**Band gap of Ca6As2Br3Cl3 (P-4m2) as a function of share of Cl replaced by I**

The band gap of Ca6As2Br3Cl3 (P-4m2) depends on the share of Cl replaced by I. The setting at which it reaches 1.56 eV, within 0.01 eV, is located here by calculations with PBEsol in Quantum ESPRESSO. The available settings are restricted to 0, 33.3, 66.7 and 100 %, and no intermediate values can be computed.

A first calculation at 66.7 % yields 1.36 eV.
Being too low, this value calls for a second run, since the direction of change cannot be inferred from one result. At 100 % the value is 1.29 eV.
Moving in the opposite direction, the next run is made at 33.3 %. It gives 1.42 eV.
The direction was right, the distance too small. A run at 0 %, beyond the last setting, gives 1.56 eV.
It agrees with the target of 1.56 eV within the tolerance, which concludes the search.

The runs described above are listed below in the order in which they were carried out.

<table>
<tr><th>share replaced (%)</th><th>band gap (eV)</th></tr>
<tr><td>66.7</td><td>1.36</td></tr>
<tr><td>100</td><td>1.29</td></tr>
<tr><td>33.3</td><td>1.42</td></tr>
<tr><td>0</td><td>1.56</td></tr>
</table>